### BN (single layer): adjusting biaxial strain in its plane to reach a set electron affinity

Runs with PW91 in Quantum ESPRESSO search for the biaxial strain in its plane that brings the electron affinity of BN (single layer) to 1.462 eV, within 0.010 eV. The available settings are 0, +0.8, +1.6 and +2.4 %, and nothing in between can be run.

Run one: 0 %, giving 1.190 eV. Already at an end of the range, the first run gave a value that is too low. That leaves settings on one side only. Next is +1.6 %, which gives 1.366 eV. The last two results, joined by a straight line, point to about +2.47 %. At +2.4 %, the closest setting, the value is 1.456 eV. That is within the tolerance of the target, so the search ends.

Every run mentioned so far is collected in the following table, first to last.

```
strain (%)	electron affinity (eV)
0	1.190
1.6	1.366
2.4	1.456
```